### Search among crystals that contain zirconium for a wanted density

The question was which of 15 crystals that contain zirconium would give a density of 6.72 g/cm³, with a tolerance of 0.10 g/cm³. Candidates were calculated one after the other with r2SCAN in the unnamed code. The mean atomic mass of each candidate was already known and is listed below.

```
candidate	structure	mean atomic mass (u)
NaLaZr2O6	P4/mmm	44.03
ZrHfN2	C2/m	74.43
Zr3GeO8	I4/mmm	39.52
LaZrNO2	Pmma	55.23
ZrHfSiGe	P4/mmm	92.61
Zr2TeSe	Amm2	97.25
Zr2HfGeO8	Amm2	46.80
BaSrZrSnO6	P4/nmm	53.09
Ba4Zr2SnPbO12	I4/mmm	62.48
Zr2TiO6	C222	36.26
Zr3RuN4	I4/mmm	53.85
BaSrZrTiO6	F-43m	46.00
ZrTiSi2Ge2	C2	56.75
Zr3Al	Pm-3n	75.16
ZrRuSiN	R3m	58.60
```

We used a trend seen in earlier results for crystals that contain zirconium: a higher mean atomic mass mostly went with a higher density. The search began with NaLaZr2O6. Its density was calculated as 5.25 g/cm³. With the result too low, we chose Ba4Zr2SnPbO12, whose mean atomic mass of 62.48 u was higher. Its calculation gave 6.98 g/cm³. A linear estimate based on the last two results gave a mean atomic mass of about 59.71 u. ZrRuSiN, with 58.60 u, came nearest of the candidates left and gave 6.74 g/cm³. This was the crystal in question, found after three runs.